The aim is to find, among 8 crystals that contain yttrium, one with an effective hole mass of 1.2 mₑ within 0.1 mₑ. Candidates are calculated one at a time with PBE in VASP. The crystal structures had been relaxed beforehand with a different method, r2SCAN.

Values of band gap from prior calculations are available for all candidates:

| candidate | structure | band gap (eV) |
|---|---|---|
| La2YNbO7 | Ama2 | 3.0 |
| La3Y3Nb2O14 | C2 | 2.9 |
| YScInN3 | I4mm | 0.7 |
| Y2O3 | P2_1/m | 2.8 |
| Y2Sc2Ga2InN7 | Imm2 | 1.1 |
| LuYSi2O7 | C2 | 4.8 |
| Y3NbO7 | Cmcm | 2.9 |
| LaY5Nb2O14 | C2/m | 3.0 |

Earlier results for crystals that contain yttrium show that those with a larger band gap mostly have a larger effective hole mass. This guides the choice of candidates.

1. The search begins with YScInN3. Its effective hole mass is calculated as 0.4 mₑ.
2. The value lies below the target. The next candidate has a larger band gap: Y2O3, at 2.8 eV, which gives 1.2 mₑ.

This matches the target of 1.2 mₑ within the tolerance, so the search is complete.